For Hf3Nb4 (Fmm2), the strain along [010] under uniaxial stress giving a mean nearest-neighbour distance of 2.8482 Å within 0.0008 Å is located with PBE calculations in VASP 6.6.1. The accessible settings are limited to -1.5, -1, -0.5 and 0 %.

Starting at -0.5 %, the result is 2.8384 Å.

The result is below the target. To find the direction, a second run is made at -1.5 %, which gives 2.8487 Å.

The target of 2.8482 Å is thus met within tolerance, after two runs.